The strain normal to the plane of Zr (hcp) is to be brought to 1.60 %, within 0.30 %, by adjusting the biaxial strain in the (10-10) plane. Each run is an r2SCAN calculation in VASP. The available runs are limited to the settings -3, -1.5, +1.5 and +3 %.

The initial run is made at +1.5 % and gives -1.20 %. It is known that a crystal that is stretched in a plane usually gets thinner across it. With the current value too low, the appropriate next setting is therefore -3 %, giving 2.93 %.

From the last two runs, a linear estimate puts the target at about -1.6 %. At -1.5 %, the nearest setting to this, the result is 1.43 %. That result lies within the tolerance, and the search is complete.

For reference, the runs are set out below in the order in which they were made.

| strain (%) | normal strain (%) |
|---|---|
| 1.5 | -1.20 |
| -3 | 2.93 |
| -1.5 | 1.43 |